Calculations with PET-OMat-S, carried out in UPET, are used to find the share of P replaced by N at which TaNbP2 (C2) has a density of 8.74 g/cm³, to within 0.10 g/cm³. At settings other than 0, 33.3, 66.7, 83.3 and 100 %, no runs could be done.

A first run is made at 33.3 %. It gives 9.30 g/cm³. Being too high, the result calls for a change of setting whose direction is not yet known. The run at 0 % gives 8.69 g/cm³. The result therefore agrees with the target of 8.74 g/cm³ within the tolerance, and no further run is needed.